# Search among crystals of space group I4/mmm that contain aluminium for a crystal with a prescribed density

It was to be determined which of 12 crystals of space group I4/mmm that contain aluminium has a density of 4.305 g/cm³ within 0.200 g/cm³. Candidates were calculated one after the other using the unnamed plane-wave code at the PBEsol level. The mean atomic mass was available for every candidate in advance and is tabulated below.

| candidate | mean atomic mass (u) |
|---|---|
| GdAl8Fe4 | 45.88 |
| AlPd7 | 96.49 |
| AlCu8 | 59.48 |
| NbAl2 | 48.96 |
| BaMn2Al2 | 60.23 |
| Al2Ni5Pt | 67.81 |
| HfAl2 | 77.48 |
| ZrAl3 | 43.04 |
| Al3Sn | 49.91 |
| BaSrNbAlO6 | 44.08 |
| AlGa3P2N2 | 40.76 |
| AlAg2 | 80.91 |

In earlier results for crystals of space group I4/mmm that contain aluminium, candidates with a higher mean atomic mass mostly showed a higher density as well. The search is directed accordingly.

A first calculation for BaMn2Al2 gave 4.654 g/cm³. The value exceeds the target. Accordingly, Al3Sn, whose mean atomic mass is lower at 49.91 u, was calculated next and yielded 4.364 g/cm³. This crystal meets the tolerance and is recorded as the result of the search, which required two runs.